# Search for a target band gap among crystals that contain strontium

Among 11 crystals that contain strontium, one with a band gap of 3.17 eV within 0.10 eV is sought. Candidates are calculated one after another using LDA in GPAW. The crystal structures were relaxed beforehand with HSE06.

Already known for all candidates is the mean atomic mass, shown in the table below.

\begin{tabular}{lr}
\hline
candidate & mean atomic mass (u) \\
\hline
SrAlGaSe4 (P4/nbm) & 71.5 \\
BaSrPb2O6 (Imm2) & 73.5 \\
BaSrSnO4 (Cmc2\_1) & 58.2 \\
SrNbNO2 (P4mm) & 45.3 \\
SrHfO3 (I4/mcm) & 62.8 \\
Ba2SrCaLi4Bi4 (C2/m) & 105.5 \\
SrCN2 (R-3m) & 31.9 \\
SrGeTeO6 (P312) & 42.6 \\
SrAu2SiS4 (I222) & 79.7 \\
SrTiO3 (I4/mcm) & 36.7 \\
SrCaO2 (R-3m) & 39.9 \\
\hline
\end{tabular}

Earlier calculations on crystals that contain strontium indicate that mean atomic mass and band gap mostly move in opposite directions: a higher mean atomic mass usually accompanies a smaller band gap. The candidates are chosen accordingly.

For the first candidate, SrAlGaSe4, the calculation gives 1.69 eV. As the result falls short of the target, the next candidate has a lower mean atomic mass. This is SrGeTeO6, at 42.6 u, which gives 3.20 eV. With its result inside the tolerance, this crystal is the one sought, and no further candidates are examined.